Let's find the biaxial strain in the (001) plane at which the strain normal to the plane of IrO2 (rutile) hits 1.4 %, within 0.2 %. We use the unnamed code with PBEsol for each run. Keep in mind that runs are possible only at -2.4, -1.2, +1.2 and +2.4 %, and at no other setting.

Starting at +2.4 %, we get -1.6 %. The result is too low. It helps to recall that a crystal that is stretched in a plane usually gets thinner across it. Following that, we try +1.2 %, which gives -0.8 %. A straight line through the last two runs reaches the target at about -2.1 %. The nearest setting we can use is -2.4 %, and it gives 1.5 %. That is within the tolerance of the target, so the search ends here.